Using PET-OMat-S+D3(BJ) in UPET, we look for the share of Se replaced by Te at which Zn2CdSe3 (P3m1) reaches a volume per atom of 26.390 Å³, allowing 0.300 Å³ either way. The available settings are 0, 33.3, 66.7 and 100 %, and no others can be run.

The first run, at 66.7 %, gives 28.331 Å³. That is too high, and from one run we cannot tell which way to go, so the second run is at 33.3 %. It gives 26.512 Å³. That lands within the tolerance, so we are done after two runs.